This memo records a search among 14 films with (010) faces that contain oxygen for an ionisation energy of 5.741 eV within 0.200 eV, calculating one candidate at a time with PBEsol in SIESTA 5.4.2.

Mean nearest-neighbour distance for each candidate, from earlier calculations:

```json
[
  {"candidate": "SnSiO4(010)", "crystal structure": "–", "film": "9 Å, O at the surface", "mean nearest-neighbour distance (Å)": 1.801},
  {"candidate": "SiSnSO3(010)", "crystal structure": "–", "film": "9 Å, S at the surface", "mean nearest-neighbour distance (Å)": 1.846},
  {"candidate": "Nb2O5(010)", "crystal structure": "Pmmn", "film": "13.0 Å", "mean nearest-neighbour distance (Å)": 1.876},
  {"candidate": "ZrHfO4(010)", "crystal structure": "Cmmm", "film": "6.9 Å", "mean nearest-neighbour distance (Å)": 1.994},
  {"candidate": "MgZn3O4(010)", "crystal structure": "Amm2", "film": "7.8 Å", "mean nearest-neighbour distance (Å)": 1.904},
  {"candidate": "PbSO3(010)", "crystal structure": "P2_1/m", "film": "5.3 Å", "mean nearest-neighbour distance (Å)": 1.737},
  {"candidate": "KIO3(010)", "crystal structure": "P2_1/m", "film": "9.6 Å", "mean nearest-neighbour distance (Å)": 2.029},
  {"candidate": "SiSe2O6(010)", "crystal structure": "P2_1/c", "film": "6.5 Å", "mean nearest-neighbour distance (Å)": 1.801},
  {"candidate": "HfO2(010)", "crystal structure": "P2_1/c", "film": "10.3 Å", "mean nearest-neighbour distance (Å)": 2.021},
  {"candidate": "SiSnSeO3(010)", "crystal structure": "–", "film": "9 Å, Se at the surface", "mean nearest-neighbour distance (Å)": 1.897},
  {"candidate": "Ba2CuO3(010)", "crystal structure": "Immm", "film": "8.2 Å", "mean nearest-neighbour distance (Å)": 2.144},
  {"candidate": "Sr2CuO3(010)", "crystal structure": "Immm", "film": "8.0 Å", "mean nearest-neighbour distance (Å)": 2.096},
  {"candidate": "ZrO2(010)", "crystal structure": "Pnma", "film": "6.0 Å", "mean nearest-neighbour distance (Å)": 1.958},
  {"candidate": "Bi2O3(010)", "crystal structure": "P2_1/c", "film": "8.1 Å", "mean nearest-neighbour distance (Å)": 2.167}
]
```

Among films with (010) faces that contain oxygen, mean nearest-neighbour distance and ionisation energy mostly move in opposite directions in earlier results: a larger mean nearest-neighbour distance goes with a lower ionisation energy. The search uses this. First run: SiSnSeO3(010), giving 5.512 eV. The last value is too low. Moving to a smaller mean nearest-neighbour distance, the next candidate is Nb2O5(010), with 1.876 Å. It gives 5.595 eV. This crystal meets the target of 5.741 eV within tolerance. The search ends after two runs.